We searched for the biaxial strain in the (001) plane at which the mean nearest-neighbour distance of TaNbO5 (Pmm2) equals 1.923 Å to within 0.001 Å. All runs used PBE as implemented in VASP. Only the settings -1, 0, +1 and +2 % can be computed.

At 0 %, the first calculation gave 1.931 Å.

So far the result is too high. It is known that stretching a crystal usually moves its atoms apart. The search therefore moves to -1 %. There the value is 1.923 Å. This meets the tolerance. In total, the search required two runs.